The biaxial strain in the (0001) plane is adjusted until the strain normal to the plane of SiO2 (P6_3/mmc) lies within 0.10 % of 1.27 %. Each run uses Vashishta as implemented in LAMMPS 22 Jul 2025. The search is restricted to -2.4, -1.2, +1.2 and +2.4 %, since runs are possible at these settings alone.

At +1.2 %, the result is -0.47 %.

The value obtained so far was too low. It is known that a crystal that is stretched in a plane usually gets thinner across it. The next run therefore used -2.4 %, on the side this points to. It gave 1.26 %.

This result lies within the tolerance, so the search ends here.